## How to screen crystals of space group R3m for a target elastic constant C13

Here we look for a crystal with an elastic constant C13 of 73.97 GPa, within 6.00 GPa, among 9 crystals of space group R3m. One candidate at a time is calculated with MACE-MPA-0 using MACE 0.3.16.

From earlier calculations we already know the mean nearest-neighbour distance of each candidate. The table lists them.

| candidate | mean nearest-neighbour distance (Å) |
|---|---|
| BeHgS2 | 2.230 |
| TaNb2MoC3 | 2.183 |
| Mg2ZnCdTe4 | 2.779 |
| AlGa7P6N2 | 2.222 |
| GeSn2C | 2.324 |
| Zr4HfCN4 | 2.285 |
| Mg2Cu3O5 | 1.971 |
| Co7W3Mo3 | 2.458 |
| Al2Ga3Sb3As2 | 2.571 |

Since earlier results for crystals of space group R3m show that a larger mean nearest-neighbour distance mostly comes with a lower elastic constant C13, the mean nearest-neighbour distance gives us a hint about where to look. We begin with BeHgS2. Its calculated elastic constant C13 is 45.02 GPa. This is too low, so a crystal with a smaller mean nearest-neighbour distance is taken next: TaNb2MoC3, with 2.183 Å. It gives 196.49 GPa. The value lies above the target. A crystal with a larger mean nearest-neighbour distance is therefore next: AlGa7P6N2, whose mean nearest-neighbour distance is 2.222 Å. It gives 51.96 GPa. After three runs, it is time to take stock. The rule behind the search, together with the results we have, places the wanted mean nearest-neighbour distance between 2.183 Å and 2.222 Å. No candidate that is still untried lies in that range. Of everything computed, AlGa7P6N2 came nearest, at 51.96 GPa.